The question was at which strain along a shortest lattice vector under uniaxial stress the electron affinity of GeSnSb4Te8 (single layer) reached 4.372 eV, within 0.009 eV. We answered it with PBE calculations in VASP 6.6.1. Runs were possible only at -1, 0, +1 and +2 %.

The search began at -1 %, which gave 4.187 eV. The first run sat at the edge of the available settings, and its value came out too low. That left one side to search. 0 % came next and gave 4.235 eV. A straight line through the last two runs reached the target at about +2.9 %. The nearest available setting was +2 %. It gave 4.367 eV. The target was 4.372 eV, and this result fell within the tolerance. The search ended.